Problem: determine the pressure that gives Ti8CN3 (C222) a mean nearest-neighbour distance of 2.018 Å ± 0.001 Å. Method: PBEsol, as run in VASP 6.6.1. Calculations are available only at the following settings: 0, 4, 8 and 12 GPa.

The first run, at 8 GPa, gives 2.026 Å. The current value is too high, and pressure usually brings the atoms closer together. Accordingly, 12 GPa is chosen next. It gives 2.018 Å. The result lies within the tolerance of the target value, and the search stops after two runs.